The task is to find the biaxial strain in the (0001) plane at which W4Se5S3 (P3m1) has a density of 8.689 g/cm³, within 0.030 g/cm³. The calculations are carried out with PBE+D3(BJ) in VASP. The runs are restricted to -2, -1, 0, +1 and +2 %, and no other settings can be used.

Starting at +1 %, we obtain 8.823 g/cm³.
The value so far is too high. Since stretching a crystal usually lowers its density, the next setting should be +2 %, which gives 8.682 g/cm³.
The target of 8.689 g/cm³ is met within the tolerance, and the search ends here.
Interpolated between the runs, the value of exactly 8.689 g/cm³ lies at about +1.95 %.